Task: among 10 crystals that contain tellurium, locate one whose minimum direct gap lies within 0.1 eV of 2.4 eV. Each candidate gets its own r2SCAN calculation in GPAW. The structures come from an earlier relaxation with PBE, a different method from the one used here.

For guidance we list the known mean atomic mass of each candidate:

\begin{tabular}{lrr}
\hline
candidate & structure & mean atomic mass (u) \\
\hline
BeCdTeSe & P3m1 & 82.00 \\
Ge6SnTe6Se & Cm & 99.93 \\
GeTe & rock salt & 100.11 \\
ZnPbTe2 & P3m1 & 131.94 \\
Zn4TeSe3 & Cm & 78.25 \\
SnPb3Te4 & P4/mmm & 156.34 \\
Cd6TeSe4S & P3m1 & 95.83 \\
MgTe & P6\_422 & 75.95 \\
Ba2HfTe4 & I4/mmm & 137.65 \\
GaCuTe2 & I-42d & 97.12 \\
\hline
\end{tabular}

Among crystals that contain tellurium, a higher mean atomic mass mostly goes with a smaller minimum direct gap, according to earlier results. The search uses this to pick candidates.

1. We begin the search at Ge6SnTe6Se, which yields 0.5 eV.
2. Below target, so a lower mean atomic mass is next: MgTe (75.95 u) gives 2.4 eV.

That settles it. This crystal is the one sought, found after two runs.